Our task is to find, among 12 crystals of three elements, a crystal with a maximum zone-centre phonon frequency without LO shift of 335.7 cm⁻¹, within 20.0 cm⁻¹. Each candidate is calculated in turn with MACE-MPA-0+D3(BJ), using MACE 0.3.16.

Each candidate's mean nearest-neighbour distance is already available from earlier calculations, and the table below sets these values out.

| candidate | structure | mean nearest-neighbour distance (Å) |
|---|---|---|
| MgSiO3 | R32 | 1.842 |
| WMo3S8 | Imm2 | 2.406 |
| ZrHf3O8 | Pmm2 | 2.064 |
| In6Se5S | Cm | 2.628 |
| Bi4Te3S3 | R3m | 2.956 |
| HfGeO4 | Cmmm | 1.941 |
| P2Te2Se | R-3m | 2.690 |
| In3SbP2 | Cc | 2.591 |
| Ca2PtO4 | Pbam | 2.132 |
| BiSbI6 | R3 | 3.038 |
| Sb4Te3Se3 | P-1 | 2.883 |
| Zn5TeC2 | P-62m | 2.101 |

For crystals of three elements, earlier results suggest that the mean nearest-neighbour distance and the maximum zone-centre phonon frequency without LO shift tend to move in opposite directions: a larger mean nearest-neighbour distance mostly comes with a lower maximum zone-centre phonon frequency without LO shift. This helps us choose among the candidates. For the first candidate, Bi4Te3S3, the maximum zone-centre phonon frequency without LO shift comes to 263.2 cm⁻¹. As the last result is too low, we pick Sb4Te3Se3, whose mean nearest-neighbour distance of 2.883 Å is smaller, and find 185.4 cm⁻¹. Against the rule of thumb, the result for Sb4Te3Se3 moved away from the target, so the mean nearest-neighbour distance alone does not settle the matter. We proceed with the next step. Since the value is too low, the search turns to a smaller mean nearest-neighbour distance, choosing In6Se5S (2.628 Å). It gives 271.5 cm⁻¹. A linear estimate from the last two results places the target near a mean nearest-neighbour distance of 2.438 Å. Among those left, WMo3S8 comes closest with 2.406 Å, and the calculation gives 484.5 cm⁻¹. If we draw a straight line through the last two results, the target falls at a mean nearest-neighbour distance of roughly 2.561 Å. The closest remaining candidate is In3SbP2, at 2.591 Å, which yields 325.4 cm⁻¹. This crystal thus meets the target of 335.7 cm⁻¹ within the tolerance, and the search is complete after five runs.